Adjusting strain along [100] under uniaxial stress to reach a given uniaxial stress in SnPb4Se4S (I4mm)

At which strain along [100] under uniaxial stress does SnPb4Se4S (I4mm) have a uniaxial stress of 0.3 GPa, within 0.1 GPa? This is determined with rev-vdW-DF2 calculations in VASP 6.6.1. Runs are possible only at -1, -0.5, +0.5 and +1 %.

Run 1 is at -0.5 %: -0.2 GPa. More stretching needs more tensile stress. As the value is too low, +0.5 % is the next setting to try. It gives 0.2 GPa. This is close enough to 0.3 GPa. The search is complete.